**Finding the pressure that gives BeSe (zinc blende) a chosen minimum direct gap**

The aim is a minimum direct gap of 5.807 eV for BeSe (zinc blende), within 0.050 eV, and the setting to vary is the pressure. Each run is an HSE06@PBE calculation in GPAW 26.7.0. The geometries used here come from an earlier relaxation with PBEsol, which is a different method. My calculations are limited to the following settings: 0, 3, 6 and 12 GPa.

Starting at 0 GPa, I find 5.415 eV. Since the first run sat at the edge of the range and fell short, I can only move in one direction. I take 3 GPa and obtain 5.699 eV.

Right direction, too small a step. Moving on to 6 GPa, I find 5.959 eV. I cannot reach 5.807 eV with the settings available. The neighbours 3 GPa and 6 GPa bracket it without either being within the tolerance. My best choice is 3 GPa, with 5.699 eV, and a straight line between the two results suggests about 4.2 GPa.